Finding the biaxial strain in the (0001) plane that gives MoTeSe (P-6m2) the wanted volume per atom

Question: at which biaxial strain in the (0001) plane does MoTeSe (P-6m2) reach a volume per atom of 20.45 Å³, to within 0.09 Å³? The answer comes from LDA calculations run in VASP. The available runs cover -4.5, -3, -1.5 and 0 %, and nothing in between or beyond.

The search begins at 0 %, with a result of 21.64 Å³. The value so far is too high. Since stretching a crystal usually gives it more volume, the next setting to try is -3 %, which gives 20.70 Å³. A linear estimate from the last two runs points to about -3.8 %. We use -4.5 %, the closest setting available, and get 20.24 Å³. Neither -4.5 % nor -3 % gives a result within the tolerance, although the target of 20.45 Å³ lies between them and no setting sits in between. The best available is -4.5 %, which gives 20.24 Å³. Drawing a straight line between the two results, the target would be reached at roughly -3.8 %.